At what biaxial strain in the (0001) plane does the mean nearest-neighbour distance of In2Ni3Au (P6/mmm) reach 2.567 Å within 0.002 Å? Runs with PBEsol in CP2K settle this. Calculations are available only at -2.4, -1.6, -0.8 and 0 %, so the answer must be chosen from these settings.

At 0 %, the starting point, the result is 2.579 Å. It is known that stretching a crystal usually moves its atoms apart. The present value is too high, so the search moves to -1.6 % and obtains 2.554 Å.

The last two points, joined by a straight line, meet the target at roughly -0.77 %. The closest available setting is -0.8 %, with a result of 2.566 Å. The result is within the tolerance, which ends the search after three runs.